The question is at which biaxial strain in the (0001) plane the in-plane stress of AlBi3O6 (R3) reaches 5.7 GPa, within 0.5 GPa. Calculations with PBE in VASP answer it. Only the settings -3, -1.5, +1.5 and +3 % are available for runs.

The search starts at -3 %. The value there is -4.8 GPa.

It is known that more stretching needs more tensile stress. The value reached so far is too low. The next run therefore uses +1.5 %. Its result is 2.9 GPa.

A linear estimate from the last two runs puts the target near +3.1 %. The run is made at +3 %, the closest setting. The result is 5.7 GPa.

This lies within the tolerance, and the search ends.